**Screening crystals of space group Cm that contain phosphorus for a crystal with a given formation energy**

Using PET-MAD-S 1.6 in UPET, we calculate the formation energy of 13 crystals of space group Cm that contain phosphorus one by one until a value of -0.19 eV/atom, within 0.01 eV/atom, turns up. The mean atomic mass of each candidate is already known and listed below:

| candidate | mean atomic mass (u) |
|---|---|
| TaNb5AsP5 | 72.94 |
| Ga6As5P | 68.66 |
| Al6GaInAs2P6 | 42.63 |
| Ag10P2S8ICl3 | 67.93 |
| Al3Ga2InP2N4 | 37.77 |
| AlGa4SbP4 | 55.15 |
| GaInAsP | 72.61 |
| AlGa2SbP2 | 58.36 |
| In6As5P | 91.21 |
| In4BiSbP2 | 106.50 |
| Al6As5P | 47.29 |
| Al3Ga3As2P4 | 46.99 |
| Al5Sb2P3 | 47.14 |

Earlier results for crystals of space group Cm that contain phosphorus show that those with a higher mean atomic mass mostly have a higher formation energy. We use this to guide the choice.

The first candidate is Al3Ga2InP2N4, with a formation energy of -0.60 eV/atom. The result is below the target, which points to a crystal with a higher mean atomic mass. For GaInAsP, with a mean atomic mass of 72.61 u, the value obtained is -0.41 eV/atom. That's too low, so next is a crystal with a higher mean atomic mass: In6As5P, at 91.21 u. It gives -0.38 eV/atom. Because the result is too low, In4BiSbP2 is calculated next. Its mean atomic mass of 106.50 u is higher, and it yields -0.19 eV/atom. The value is within the tolerance, so the search ends with this crystal after four runs.